### Which of the crystals with the zinc-blende structure has the wanted shortest interatomic distance?

The task is to find which of 10 crystals with the zinc-blende structure has a shortest interatomic distance of 1.91 Å, within 0.04 Å. For this, the shortest interatomic distance of one candidate after another is calculated with r2SCAN, using the unnamed code. The following table lists the mean atomic mass of each candidate, which is already known.

\begin{tabular}{lr}
\hline
candidate & mean atomic mass (u) \\
\hline
CdSe & 96 \\
ZnSe & 72 \\
CaO & 28 \\
HgS & 116 \\
BeS & 21 \\
BeSe & 44 \\
BeTe & 68 \\
SiC & 20 \\
NaI & 75 \\
PbTe & 167 \\
\hline
\end{tabular}

In earlier results for crystals with the zinc-blende structure, crystals with a higher mean atomic mass mostly showed a larger shortest interatomic distance. Candidates are therefore picked with this trend in mind. The first candidate is BeS, for which a shortest interatomic distance of 2.11 Å is obtained. The value is too high. The next candidate is therefore SiC, whose mean atomic mass of 20 u is lower, and 1.89 Å is found for it. The target, 1.91 Å, is met within the tolerance, so the search ends with this crystal after two runs.